### Which of the crystals that contain cadmium reaches the wanted elastic constant C11

The search covers 9 crystals that contain cadmium and looks for an elastic constant C11 of 93 GPa, allowing 10 GPa. Candidates are calculated singly with HSE06, using the unnamed plane-wave code.

Each candidate's volume per atom has been calculated before, and the table below summarizes these results.

<table>
<tr><th>candidate</th><th>structure</th><th>volume per atom (Å³)</th></tr>
<tr><td>Mg2Cd3S5</td><td>I-4m2</td><td>24.3</td></tr>
<tr><td>CdS</td><td>rock salt</td><td>20.3</td></tr>
<tr><td>Cd2Si</td><td>antifluorite</td><td>22.3</td></tr>
<tr><td>La2CdCu</td><td>P4/mmm</td><td>27.6</td></tr>
<tr><td>CdRe3Ge2</td><td>P6/mmm</td><td>17.8</td></tr>
<tr><td>CdGeSe2</td><td>P4/mmm</td><td>22.5</td></tr>
<tr><td>MgCdTe2</td><td>P-4m2</td><td>34.5</td></tr>
<tr><td>CdSnO3</td><td>R3c</td><td>12.3</td></tr>
<tr><td>CdPd</td><td>CsCl type</td><td>17.2</td></tr>
</table>

Earlier results for crystals that contain cadmium indicate that a larger volume per atom mostly goes with a lower elastic constant C11, and the workflow uses this to choose among the candidates. The first candidate is CdSnO3, whose elastic constant C11 comes out as 325 GPa. Since the result lies above the target, a crystal with a larger volume per atom is taken next: Mg2Cd3S5, at 24.3 Å³, which gives 92 GPa. With this value the crystal meets the requirement, and no further candidates need to be calculated.